**A search among crystals with the antifluorite structure for a chosen elastic constant C44**

Using r2SCAN in GPAW 26.7.0, we calculate the elastic constant C44 of 8 crystals with the antifluorite structure one by one until a value of 22 GPa, within 1 GPa, is found.

For each candidate, the volume per atom is already known from earlier calculations, and we list it below.

```
candidate  volume per atom (Å³)
Sr2Si                      37.1
Rh2Bi                      19.7
Li2Se                      18.1
Be2Ge                      12.9
Mg2Sn                      25.7
Ga2Pt                      17.4
Li2S                       15.5
Li2Te                      23.2
```

For crystals with the antifluorite structure, earlier results indicate that the elastic constant C44 is mostly lower where the volume per atom is larger. The choice of candidates follows this trend. The search opens with Ga2Pt, which gives 31 GPa. Since the value is too high, we choose Rh2Bi, which has a larger volume per atom of 19.7 Å³. The calculation yields 37 GPa. Contrary to the rule of thumb, Rh2Bi takes us further from the target. The volume per atom evidently does not decide the matter alone, and we continue. We are above the target, so a crystal with a larger volume per atom comes next. For Li2Te, with 23.2 Å³, the value is 22 GPa. Since the result falls within the tolerance, the search ends with this crystal.